Question: at which biaxial strain in the (0001) plane does the density of NaLiTa2O4 (P-3m1) reach 9.212 g/cm³, within 0.020 g/cm³? Calculations with PET-OMat-S in UPET 0.3.1 answer it. We can run at -0.8, 0, +0.8 and +1.6 % only.

Starting at +1.6 % gives 8.846 g/cm³. Because stretching a crystal usually lowers its density, a value that is too low points to 0 % as the next setting. It gives 9.080 g/cm³. The linear estimate from the last two runs is about -0.90 %, so the next run is at -0.8 %, the nearest setting: 9.201 g/cm³. This is within tolerance of the target, so the search ends.